For 13 films with (0001) faces, the surface energy is calculated with r2SCAN in VASP, candidate by candidate, until one reaches 1.427 J/m² within 0.100 J/m². Earlier calculations provide the mean nearest-neighbour distance for the candidates as follows.

```
candidate       crystal structure    film  mean nearest-neighbour distance (Å)
Na3Sb(0001)              P6_3/mmc   9.5 Å                               3.0821
Na3Bi(0001)              P6_3/mmc   9.6 Å                               3.1370
Te(0001)                   P3_121   4.0 Å                               2.5926
Ni3Sn(0001)              P6_3/mmc   8.4 Å                               2.5179
Si3N4(0001)                P6_3/m   4.4 Å                               1.6608
SiO2(0001)                 P3_221  10.9 Å                               1.5889
Fe2O3(0001)                  R-3c   8.8 Å                               1.8732
CrSi2(0001)                P6_222   8.4 Å                               2.3845
Ir3W(0001)               P6_3/mmc   4.4 Å                               2.5617
HfTi3(0001)              P6_3/mmc   9.3 Å                               2.7880
Al4CoIr2(0001)               R-3m  13.3 Å                               2.4847
LuOF(0001)                   R-3m   6.2 Å                               2.2458
Ga2O3(0001)                  R-3c   6.7 Å                               1.8651
```

Earlier results for films with (0001) faces show that those with a larger mean nearest-neighbour distance mostly have a lower surface energy. The search uses this to choose the next candidate.

The search starts with Te(0001), which gives 0.391 J/m².

With the value too low, Fe2O3(0001) follows, with a smaller mean nearest-neighbour distance of 1.8732 Å. It yields 1.880 J/m².

From the last two results, a linear estimate puts the target at about 2.0921 Å in mean nearest-neighbour distance. Among those left, LuOF(0001) is nearest at 2.2458 Å, and its result is 1.184 J/m².

Result of the search: no match. Over three runs, the computed values together with the search rule have placed the expected mean nearest-neighbour distance between 1.8732 Å and 2.2458 Å, and no untried candidate is in that range. The closest value obtained is 1.184 J/m² for LuOF(0001).